Ge (diamond): finding the share of Ge replaced by Sn that gives the wanted density

We want the density of Ge (diamond) to be 5.006 g/cm³, give or take 0.010 g/cm³. The setting we change is the share of Ge replaced by Sn. Each run is a PBE calculation in CP2K 2026.2. The calculations can be done at 0, 25, 62.5, 75 and 100 %. No other settings are available.

At 100 %, the first run gives 5.275 g/cm³. Since the first setting was at the end of the list and gave a value that is too high, the remaining settings all lie on one side. We take 75 %. The result is 5.266 g/cm³. The value moved toward the target, but not all the way. The next setting is 62.5 %, further on. There we get 5.253 g/cm³. The last step helped but did not reach the target. We go further, to 25 %. It gives 5.151 g/cm³. That step went the right way, but not far enough. The next run is at 0 %, further on. It gives 5.009 g/cm³. Good, that is within the tolerance. No more runs are needed.